## Selection of a crystal from crystals of space group Cmm2 by its transverse speed of sound

Among 8 crystals of space group Cmm2, one with a transverse speed of sound of 2.399 km/s is sought. The tolerance is 0.040 km/s. Calculations use GFN1-xTB in tblite and cover one candidate per run.

The volume per atom of each candidate is known from earlier calculations. The values are listed below.

```
candidate,volume per atom (Å³)
Ga2In2AsP3,24.2
Si3Ge2SnC2,16.3
Si21Ge2Sn,23.6
Al2Ga2SbAs3,23.9
In4As3P,27.7
Si3Ge2PbC2,17.3
Si5GeSn2,23.6
Si5Sn2Pb,25.6
```

Among crystals of space group Cmm2, a larger volume per atom mostly goes with a lower transverse speed of sound. Earlier results show this. The search uses it as a guide.

The first calculation is for In4As3P. The result is 1.694 km/s.

The last result is too low. A crystal with a smaller volume per atom is next. This is Si21Ge2Sn, with a volume per atom of 23.6 Å³. It gives 3.578 km/s.

Linear estimate: volume per atom of about 26.2 Å³. Nearest remaining candidate: Si5Sn2Pb, at 25.6 Å³. Result: 2.116 km/s.

A straight line through the last two results puts the target at a volume per atom of about 25.2 Å³. Among those left, Ga2In2AsP3 comes nearest, at 24.2 Å³. It gives 2.471 km/s.

Outcome: no crystal found. Range expected for the volume per atom: 24.2 Å³ to 25.6 Å³. This range follows from the results so far and the search rule. No untried candidate lies within it. Closest result: 2.471 km/s, obtained for Ga2In2AsP3. Runs made in total: four runs.